**Finding a crystal with a wanted band gap among crystals that contain gallium**

Among 13 crystals that contain gallium, one with a band gap of 0.7 eV, within 0.1 eV, is sought. Candidates are calculated one at a time with r2SCAN+rVV10 in VASP 6.6.1. Geometries come from a prior relaxation with PBE+D3(BJ). The mean atomic mass of each candidate is already known:

| candidate | structure | mean atomic mass (u) |
|---|---|---|
| GaInTeSe2 | R3m | 94 |
| AlGa2N3 | P-6m2 | 35 |
| Ga4As2PN | Pmm2 | 59 |
| GaSbTe2Se | R3m | 105 |
| Ga2SeS | P-3m1 | 63 |
| NbGaSe4 | P2/m | 80 |
| GaIn3TeSe3 | Cm | 97 |
| GaIn5Te2Se4 | Cm | 101 |
| Ga2Ag2Se3S | P3m1 | 78 |
| Al3GaTe2SeS | P3m1 | 65 |
| Ga8Te2Se3S3 | P3m1 | 72 |
| LiGaCl4 | C2/m | 36 |
| Ga2Te2Se | R-3m | 95 |

The choice rests on earlier results for crystals that contain gallium, in which a higher mean atomic mass mostly comes with a smaller band gap.

First up is Al3GaTe2SeS, with a result of 1.0 eV. The result is too high. Next is Ga8Te2Se3S3, whose mean atomic mass is higher at 72 u, and it gives 0.6 eV. This crystal meets the target within the tolerance, which ends the search.